**Dependence of the volume per atom of SrHBr (P4/nmm) on share of Br replaced by Cl**

Calculations with PBE in VASP locate the share of Br replaced by Cl that brings the volume per atom of SrHBr (P4/nmm) to 22.2 Å³, within 0.1 Å³. Results are available solely for 0, 25, 50, 75 and 100 %.

The first run, at 100 %, gives 20.0 Å³. Since the result at the extreme setting was already too low, the search continues on the one remaining side with 50 %, which gives 21.3 Å³. By a straight line through the two latest runs, the target lies at about 15 %, so 25 % is next, giving 21.8 Å³. A linear estimate places the target at about 5 %. The run at the nearest setting, 0 %, yields 22.3 Å³. As this lies within the tolerance, no further runs are needed. The search took four runs.